This section records a search among 12 crystals of three elements for one with a volume per atom of 25.305 Å³, with a tolerance of 0.500 Å³. Candidates are calculated one after another with SCAN+rVV10 using VASP. Known values of mean atomic mass for the candidates are as follows.

```
candidate	structure	mean atomic mass (u)
Cd4TeS3	P-43m	84.2
HgPtS2	P3m1	114.9
ScRhS	half-Heusler	60.0
ScRhTe	half-Heusler	91.8
InBiSe3	R3m	112.1
Be2SeS	P-4m2	32.3
CdSnSe2	P4/mmm	97.3
In2BiAs	P-4m2	128.4
SmB5C	P4mm	30.9
Mg2TeS	Cm	52.1
BeSnP2	I-42d	47.4
AlPbP	P3m1	88.4
```

Among crystals of three elements, a higher mean atomic mass has mostly gone with a larger volume per atom in earlier results, and the choice of candidates is guided by this.

1. The first candidate is BeSnP2, with a volume per atom of 19.697 Å³.
2. That falls short, so the next candidate is AlPbP, with a higher mean atomic mass of 88.4 u. The calculation gives 25.370 Å³.

The calculation for AlPbP gives 25.370 Å³, which lies within the tolerance. The search ends here, after two runs.